### Selecting a crystal with a target ionisation energy from films that contain magnesium

From 12 films that contain magnesium, a crystal with an ionisation energy of 5.10 eV, within 0.06 eV, was sought. Each candidate was calculated individually with PBEsol in GPAW.

Values of the band gap from earlier calculations are given for all candidates in the table that follows.

```
candidate,crystal structure,film,band gap (eV)
MgSnN2(11-20),R3m,3.4 Å,1.213
MgGeSb2(11-20),P3m1,4.4 Å,0.848
MgZn3SeS3(010),Cm,5.8 Å,2.694
MgSnPbSe3(11-20),P3m1,8.3 Å,1.122
MgZnO2(110),P4/mmm,6.4 Å,1.189
Mg3P2(11-20),P-3m1,6.2 Å,0.670
MgCdTeS(11-20),–,"8 Å, Te at the surface",1.335
Mg2SiO4(010),Pbam,4.4 Å,2.839
K2MgCl4(100),I4/mmm,4.9 Å,4.754
MgGeSe3(11-20),R3c,9.9 Å,0.930
Mg3HgTe3S(11-20),P3m1,11.1 Å,1.504
Mg3Te2S(11-20),P-3m1,8.0 Å,1.177
```

Earlier results for films that contain magnesium had shown a tendency for those with a larger band gap to have a higher ionisation energy as well, and the search made use of this.

The first candidate was MgSnN2(11-20), for which the ionisation energy came out as 5.42 eV. Since the value exceeded the target, the next candidate had a smaller band gap. This was Mg3P2(11-20) (0.670 eV), which gave 4.66 eV. According to a linear estimate, the target corresponded to a band gap of about 0.984 eV. The next candidate was MgGeSe3(11-20) (0.930 eV), which gave 5.19 eV. Fitting a straight line to the last two points gave a band gap of roughly 0.886 eV for the target. The candidate nearest to this, MgGeSb2(11-20) (0.848 eV), gave 5.12 eV. With this result, the crystal that was looked for had been found.